### Which of the crystals of three elements has the wanted effective hole mass: work so far

We are looking for a crystal among 12 crystals of three elements whose effective hole mass is 0.68 mₑ, to within 0.03 mₑ. Each candidate is calculated with PBEsol in PySCF 2.15.1, one after the other. Before these calculations, the structures had already been relaxed with r2SCAN.

Below are the values of minimum direct gap for all candidates, as obtained in earlier calculations.

| candidate | structure | minimum direct gap (eV) |
|---|---|---|
| B3AsP2 | P3m1 | 2.589 |
| CsAu3Te2 | P-3m1 | 2.306 |
| CsZnSb | P-6m2 | 0.442 |
| Si2SnC3 | P6_3mc | 2.505 |
| AlGeP | P3m1 | 1.004 |
| TaIrSi | half-Heusler | 1.431 |
| K2CuSb | Cmcm | 1.224 |
| TaRuAs | half-Heusler | 0.930 |
| Y5GaN6 | P-6m2 | 0.978 |
| CsGeCl3 | cubic perovskite | 0.731 |
| CsZnP | P-6m2 | 0.697 |
| B3P2N | P3m1 | 1.087 |

Earlier results for crystals of three elements show that those with a larger minimum direct gap mostly have a larger effective hole mass. We use this to guide the choice of candidates. Our first calculation was for TaRuAs. Its effective hole mass is 0.63 mₑ. The target lies higher, so we went to a crystal with a larger minimum direct gap: AlGeP, at 1.004 eV, which gives 0.16 mₑ. For AlGeP the value went the wrong way, which shows that the minimum direct gap alone does not decide the outcome. Since the value is too low, we picked CsAu3Te2, which has a larger minimum direct gap of 2.306 eV. The result is 0.78 mₑ. The target lies lower, so we went to a crystal with a smaller minimum direct gap: TaIrSi, at 1.431 eV, which gives 0.68 mₑ. The result lies close enough to 0.68 mₑ, which makes this crystal the one we wanted. The search ended after four runs.